## Biaxial strain in the (0001) plane as a handle on the minimum direct gap of YScAlN3 (P3m1)

For YScAlN3 (P3m1), we want the biaxial strain in the (0001) plane that gives a minimum direct gap of 1.512 eV within 0.007 eV. Calculations with RPBE in PySCF 2.15.1 settle this. The crystal structures were relaxed beforehand with PBEsol. Runs are possible only at the following settings: -3, -2, -1 and 0 %.

Our first run is at -2 %. It yields 1.446 eV. We are below the target and cannot yet tell which way to move, so we run at -3 %. The result is 1.394 eV. From the last two runs, a linear estimate places the target at about -0.7 %. At -1 %, the nearest available setting, we obtain 1.490 eV. The step helped but did not go far enough. At 0 %, further along, the result is 1.526 eV. There is no setting that works here. The target of 1.512 eV falls between the results for -1 % and 0 %, two neighbouring settings, and both miss it by more than the tolerance. 0 % is nearer, at 1.526 eV. A straight-line estimate gives about -0.4 %.